Here the aim was a density of states near the Fermi level of 0.472 states/eV per atom, within 0.020 states/eV per atom, among 11 crystals of space group P3m1 that contain sulfur. Each candidate was calculated in turn at the PBEsol level in VASP 6.6.1. The volume per atom of each candidate, known from earlier calculations, is listed in the following table.

```
candidate  volume per atom (Å³)
Ni2SeS                    16.61
MnCrSeS                   15.91
CdCu3S4                   18.55
InAuS2                    24.26
MnHgSeS                   24.95
Mn3HgTe3S                 28.70
GaCuSO                    14.84
ZrHfTiS6                  17.49
Mn4SeS3                   22.06
MnWSeS                    15.00
MnMoSeS                   14.33
```

Guided by earlier results for crystals of space group P3m1 that contain sulfur, candidates were chosen on the basis that a larger volume per atom mostly goes with a lower density of states near the Fermi level among them. Starting with MnMoSeS, we obtain a density of states near the Fermi level of 0.753 states/eV per atom. With the value above the target, we turned to CdCu3S4, whose volume per atom is larger at 18.55 Å³, giving 0.666 states/eV per atom. Assuming a linear relation between the last two points, the target corresponds to a volume per atom of roughly 27.96 Å³. Among the candidates left, Mn3HgTe3S is closest at 28.70 Å³, and it yields 0.369 states/eV per atom. From the last two results, a straight line meets the target at a volume per atom of roughly 25.18 Å³. Among those left, MnHgSeS is nearest with 24.95 Å³, and its result is 0.077 states/eV per atom. This step, to MnHgSeS, went against the rule of thumb, indicating that the volume per atom alone does not decide. The search was continued. Next, Mn4SeS3 was chosen for its smaller volume per atom of 22.06 Å³, since the previous value was too low. It yields 0.481 states/eV per atom. This crystal is therefore the one sought, and the search ended after five runs.